**Tuning the density of states near the Fermi level of Ba3Al2Si2 (Immm) by thickness of a film with (010) faces**

The question is which thickness of a film with (010) faces brings the density of states near the Fermi level of Ba3Al2Si2 (Immm) to 0.630 states/eV per atom, within 0.010 states/eV per atom. It is answered with r2SCAN in GPAW. Structure relaxation was done with PBEsol prior to the calculations listed here. The data set covers 5, 7.5, 10 and 12.5 Å and no other settings.

At 5 Å, the first run gives 0.961 states/eV per atom. At the end setting of the first run, the value was too high. So the search can only move one way. 10 Å comes next, with a result of 0.629 states/eV per atom. This meets the target of 0.630 states/eV per atom. The setting is 10 Å, with 0.629 states/eV per atom. The search took two runs.